The aim is a band gap of 1.868 eV (tolerance 0.005 eV) for Al2GaInN4 (P-42m), to be reached by varying the shear strain between [110] and [001]. Calculations use PBEsol in the unnamed plane-wave code. Only the settings 0, +2.25, +4.5 and +6.75 % are admissible for the calculations.

At +6.75 %, the initial calculation yields 1.765 eV. The first run used a setting at one end of the available range and gave a value below the target, so only settings on one side remain. The next run, at +4.5 %, gives 1.829 eV. Drawing a straight line through the last two results points to about +3.1 %. The run at +2.25 %, closest to this, gives 1.870 eV. This value falls inside the tolerance, which concludes the search.